The film height of WMoTe4 (single layer) as a function of biaxial strain in its plane: locating a target value

At what biaxial strain in its plane does the film height of WMoTe4 (single layer) reach 3.575 Å, to within 0.005 Å? We answer this with PBEsol calculations in VASP 6.6.1. Since calculations could be done at -2, -1, 0, +1 and +2 % only, the question must be answered among these values.

At +2 %, the starting point, the result is 3.564 Å. 0 % comes next, because the first run sat at an extreme of the range and fell short. It gives 3.617 Å. The target lies between the results at 0 % and +2 %, so the next run is at +1 %, between the two. It gives 3.590 Å. No available setting meets the tolerance. The neighbouring settings +1 % and +2 % bracket 3.575 Å, yet both miss it. +2 % comes closest, with 3.564 Å, and linear interpolation puts the target at roughly +1.6 %.